In this part I wanted to find out at which biaxial strain in the (001) plane the strain normal to the plane of LaP (rock salt) reaches 0.802 %, within 0.090 %. To answer this I ran calculations with r2SCAN in GPAW. The settings available to me were -2.4, -1.2, +1.2 and +2.4 %, and no others.

At +2.4 %, where I began, the value came out as -0.845 %. The value so far was too low. Since a crystal that is stretched in a plane usually gets thinner across it, I moved to -1.2 %, which gave 0.428 %.

From a linear estimate based on the last two runs, the target should be at about -2.3 %. I ran the closest available setting, -2.4 %, and got 0.855 %. Because this result is within the tolerance of the target, I did not need any further runs.